For Ti (hcp), we search for the pressure that yields a basal-plane product of resistivity and mean free path of 12.82 ×10⁻¹⁶ Ω m² within 0.01 ×10⁻¹⁶ Ω m², running r2SCAN calculations in the unnamed code. Runs are available at 0, 1.5, 3 and 4.5 GPa and at no other settings.

The search starts at 0 GPa, where the result is 13.09 ×10⁻¹⁶ Ω m². With the first run at the edge of the range and its value too high, every remaining candidate lies on one side. The search turns to 3 GPa and obtains 12.92 ×10⁻¹⁶ Ω m². From the last two runs, a linear estimate gives about 4.8 GPa. The nearest setting we can use is 4.5 GPa, which yields 12.82 ×10⁻¹⁶ Ω m². With this result inside the tolerance, the search concludes.